## A search among crystals of space group P3m1 for a given elastic constant C33

Among 14 crystals of space group P3m1, we look for an elastic constant C33 of 202.22 GPa, within 20.00 GPa, and run MACE-MPA-0 in MACE on one candidate at a time.

The table below lists the mean nearest-neighbour distance of every candidate from earlier calculations.

```
candidate    mean nearest-neighbour distance (Å)
NbSiN2                                      1.85
Si7SnC8                                     1.91
TaSi5C6                                     1.92
CoIrRu                                      2.59
LaSc3O6                                     2.17
Ga6As3P2N                                   2.32
Al3CuPt4                                    2.55
TiWC                                        2.11
Ge2Sn2Pb3C3                                 2.37
MgPbSeS                                     2.61
HfTa3As2C2                                  2.38
Hf2Si3C5                                    1.97
AgAuPd2Sn2                                  2.83
Hf2SnPb3O9                                  2.14
```

Earlier work on crystals of space group P3m1 shows the elastic constant C33 mostly falling as the mean nearest-neighbour distance rises, so candidates with a larger mean nearest-neighbour distance are expected to have a lower elastic constant C33.

1. The first candidate is NbSiN2, and its elastic constant C33 comes out as 351.13 GPa.
2. Since the value lies above the target, we choose a larger mean nearest-neighbour distance and calculate LaSc3O6 (2.17 Å), which gives 167.93 GPa.
3. A linear estimate from the last two results suggests a mean nearest-neighbour distance of about 2.11 Å. Among those left, TiWC is closest with 2.11 Å. Its result is 487.15 GPa.
4. From a linear estimate, the target lies at a mean nearest-neighbour distance of about 2.16 Å. Among the candidates left, Hf2SnPb3O9 is closest with 2.14 Å, giving 205.72 GPa.

This crystal is the one the search looks for, so it ends here.